The aim is to find, among 12 crystals of four elements, one with a minimum direct gap of 4.59 eV, within 0.20 eV. Candidates are calculated one after the other with evGW0@r2SCAN in VASP. Before these calculations, all structures had been relaxed with r2SCAN.

The following table gives the mean atomic mass of each candidate, known before the search.

```
candidate           mean atomic mass (u)
Ca3HfSnO7 (I4mm)                    44.1
MgZn3Te2Se2 (P3m1)                  79.2
BaTiAl2O6 (P4/mmm)                  33.5
AlGaIn2Te4 (I-42m)                 104.6
AgHgSI (Pmma)                      116.9
K2Mg2SbP (P4mm)                     46.6
ZrHf2GeO8 (C2/m)                    54.1
CaZnC2O6 (R-3)                      22.5
HfTiPb2O6 (P4/mmm)                  73.7
MgGaInO4 (R3m)                      39.0
MgSnPbS3 (P3m1)                     74.4
TlCu2BSe4 (I-4)                     82.3
```

The choice of the next candidate follows a trend from earlier results for crystals of four elements: where the mean atomic mass is higher, the minimum direct gap is mostly smaller. Run 1: CaZnC2O6, with a minimum direct gap of 8.77 eV. This is too high, so the next candidate has a higher mean atomic mass: HfTiPb2O6, with 73.7 u. It gives 2.68 eV. The last two results define a straight line that reaches the target at a mean atomic mass of about 57.6 u. The next candidate, ZrHf2GeO8 (54.1 u), gives 4.45 eV. This matches 4.59 eV within the tolerance. The search ends here.